At what pressure does the density of HfTi2TaSi4 (Pmm2) come to 7.766 g/cm³? A result within 0.030 g/cm³ is accepted, and each run is made with PBE in GPAW. Calculations can be carried out at the following settings only: 0, 3, 6 and 9 GPa.

A first run is made at 9 GPa, and a value of 7.909 g/cm³ is obtained. The next setting is fixed by the observation that pressure raises the density. As the present value is too high, the run is made at 3 GPa. It gives 7.599 g/cm³. A straight line through the last two runs reaches the target at about 6.2 GPa. The nearest available setting is 6 GPa, which gives 7.758 g/cm³. The target of 7.766 g/cm³ is thus met within the tolerance, and the search is complete after three runs.